The question for this part of the work was at what strain along [001] under uniaxial stress the transverse strain of CoNi3Si8 (Cmmm) comes to 0.72 %, within 0.10 %. We answered it with PBE calculations in VASP. The set of settings we were able to run comprises -3, -1.5, +1.5 and +3 % and nothing else.

A first run at +3 % yielded -0.82 %.

Since a crystal that is stretched in one direction usually shrinks across it, and the value found so far was too low, the search shifted to -1.5 %, where the result was 0.49 %.

Because the last step was too short, we took the next one further in the same direction, to -3 %, and obtained 1.08 %.

The settings -3 % and -1.5 % are neighbours, and the target of 0.72 % lies between their results, yet both miss it by more than the tolerance allows. The closest result came from -1.5 %, at 0.49 %, and a linear interpolation suggests the target would be reached at about -2.1 %.

The following table gathers the runs covered so far and keeps them in the order in which they were done.

| strain (%) | transverse strain (%) |
|---|---|
| 3 | -0.82 |
| -1.5 | 0.49 |
| -3 | 1.08 |